Among 15 crystals that contain phosphorus, the search is for a crystal with a band gap of 0.37 eV, allowing 0.06 eV. Each candidate's band gap is computed in turn with PBEsol+D3(BJ) in GPAW. All structures entered the calculations already relaxed, the relaxation having been done with PBE. The candidates are listed below together with their mean atomic mass, which is known beforehand.

```
candidate,structure,mean atomic mass (u)
Ga4Sb2AsP,Pm,79
AgGe2BiP4,I-4,73
GaIn2P3,P3m1,65
Mg2Cd2P2BrCl,C2,56
Ga3InSbP3,Pmm2,67
GaP,zinc blende,50
Ga2AsP,Cm,61
AlGa2As2P,I-4m2,58
In2AsP,R3m,84
Al2Ga2InAs4P,Cm,64
InAuP2,P-4m2,93
Al2In3As4P,Cm,73
Ga2In2SbAs2P,C2,84
Au2AsPO8,C2,52
Ga2InP3,P6_3mc,58
```

Among crystals that contain phosphorus, previous calculations indicate that a higher mean atomic mass usually goes with a smaller band gap. This trend informs which candidate to examine next.

The first candidate is GaP, whose band gap comes out as 1.57 eV. With the value above the target, AgGe2BiP4 is chosen for its higher mean atomic mass of 73 u. Its result is 0.00 eV. A linear estimate from the last two results gives a mean atomic mass of about 68 u. Ga3InSbP3 is nearest among those left. Its mean atomic mass is 67 u, and it gives 0.00 eV. Too low, then. Moving to a lower mean atomic mass leads to AlGa2As2P (58 u), for which the calculation returns 1.05 eV. The target should lie near a mean atomic mass of 64 u, by a straight line through the last two results. Al2Ga2InAs4P has 64 u, the nearest value left. The calculation gives 0.65 eV. Linear estimation gives a mean atomic mass of about 68 u for the target. Among the candidates left, GaIn2P3 lies nearest at 65 u, and its result is 0.37 eV. This crystal fulfils the requirement, and no further candidates need to be examined.